The aim is the thickness of a film with (10-10) faces at which AlInCu2O4 (P-3m1) has a surface energy of 0.48 J/m², to within 0.01 J/m². Calculations use PBEsol in the unnamed plane-wave code. Only the settings 5.3, 8, 10.6 and 13.3 Å are available for calculation, and no values in between can be run.

The first run, at 5.3 Å, gives 0.67 J/m². The first run used the setting at one end of the range, and its result was too high. Only settings on one side remain, so the next run used 10.6 Å, which gave 0.54 J/m².

The last step went the right way but not far enough, so 13.3 Å comes next. It gives 0.48 J/m². Since the result is within the tolerance, the search ends.